**Screening of crystals that contain zinc for a target value of effective electron mass**

Among 8 crystals that contain zinc, a crystal with an effective electron mass of 0.305 mₑ ± 0.007 mₑ is sought. Candidates are calculated one after another using the unnamed plane-wave code at the r2SCAN level.

The band gap of each candidate is known from earlier calculations and is listed below.

| candidate | structure | band gap (eV) |
|---|---|---|
| ZnCuAgSiS4 | I-4 | 1.5 |
| HfZnO3 | R-3 | 4.6 |
| MgZnCd2Te4 | Pm | 1.6 |
| Mg3Zn3SeS5 | P3m1 | 2.5 |
| Mg3ZnO4 | Pm-3m | 3.0 |
| ZnSi2SnO7 | C2 | 3.9 |
| Mg2ZnCdO4 | Pm | 1.7 |
| Mg3ZnSi2O8 | R-3m | 4.6 |

For crystals that contain zinc, earlier results indicate that the effective electron mass is mostly larger where the band gap is larger. The candidates are chosen on this basis.

Starting with Mg3ZnSi2O8, a value of 0.374 mₑ was obtained.

To bring the value down, the search moved to a smaller band gap: ZnSi2SnO7, with 3.9 eV, gave 0.397 mₑ.

This step, with ZnSi2SnO7, went the wrong way despite the rule of thumb, and the band gap alone clearly does not settle the matter. The search is continued. Since the value was above the target, Mg3Zn3SeS5 was tried next, with a smaller band gap of 2.5 eV. The result was 0.221 mₑ.

A linear estimate from the last two points places the target near a band gap of 3.2 eV. The closest remaining candidate is Mg3ZnO4, at 3.0 eV, which yielded 0.301 mₑ.

The target of 0.305 mₑ is thereby met within the tolerance, and this crystal is identified as the one sought.